# Finding the pressure for a set lattice parameter c in GeSnN2 (R-3m)

Runs with MACE-MPA-0 in MACE 0.3.16 determine the pressure at which GeSnN2 (R-3m) has a lattice parameter c of 17.128 Å, within 0.010 Å. Runs are possible at 0, 2.5, 5 and 7.5 GPa only.

The initial setting is 0 GPa, and the result is 17.312 Å.
The current value is too high. It is known that pressure usually shortens the lattice parameters. This points the search to 2.5 GPa, and the run there gives 17.212 Å.
By a linear estimate from the last two runs, the target lies at about 4.6 GPa. At the nearest setting, 5 GPa, the result is 17.125 Å.
This lies within the tolerance, so the search stops here.

All runs appear below in the sequence in which they were carried out.

```
pressure (GPa)	c (Å)
0	17.312
2.5	17.212
5	17.125
```